## Search for a specified formation energy in crystals that contain tantalum

This section identifies which of 15 crystals that contain tantalum reaches a formation energy of -2.984 eV/atom to within 0.100 eV/atom. Each candidate is calculated in turn with PBEsol in VASP 6.6.1. Earlier calculations provide the mean nearest-neighbour distance of each candidate, listed as follows.

\begin{tabular}{lr}
\hline
candidate & mean nearest-neighbour distance (Å) \\
\hline
TaNbBi2 (Imm2) & 2.850 \\
TaNbAl2O8 (Pnc2) & 1.889 \\
Ta2VC3 (I4/mmm) & 2.132 \\
Hf2Ta3C5 (R-3m) & 2.240 \\
KNaTaNbO6 (R3m) & 2.086 \\
Ta2Nb2P3N (C2) & 2.409 \\
TaNb2Co3SiGe2 (Amm2) & 2.437 \\
TiTaRe2 (P4mm) & 2.698 \\
TaAlO4 (Pnc2) & 1.891 \\
LuY5Ta2O14 (C2/m) & 2.079 \\
Ta4NbW3C4 (Pm) & 2.139 \\
Ta3VN5 (Cm) & 2.055 \\
Ta6SnPb (Pm-3) & 2.703 \\
TaNb (CsCl type) & 2.837 \\
Ta2NbCo12W (I4/mmm) & 2.511 \\
\hline
\end{tabular}

The choice of candidates follows a trend from earlier results for crystals that contain tantalum: a larger mean nearest-neighbour distance mostly comes with a higher formation energy.

Ta4NbW3C4 is calculated first and gives a formation energy of -0.444 eV/atom.

Since the result exceeds the target, the next candidate has a smaller mean nearest-neighbour distance. This is TaNbAl2O8 (1.889 Å), which gives -2.982 eV/atom.

TaNbAl2O8 gives -2.982 eV/atom, which meets the target, and the search ends.